This entry searches for the biaxial strain in its plane at which Bi3SbTe6 (single layer) has a band gap of 0.701 eV, within 0.020 eV. All runs use PBEsol in VASP 6.6.1. Runs are available only at -2.4, -1.2, 0, +1.2 and +2.4 %.

At −1.2 %, the first run gives 0.929 eV. Too high. A second run at 0 % shows which way to go. It gives 0.822 eV. By a straight line through the last two results, the target lies near +1.4 %. So the next run is at +1.2 %. It gives 0.711 eV. This is within the tolerance. The search ends.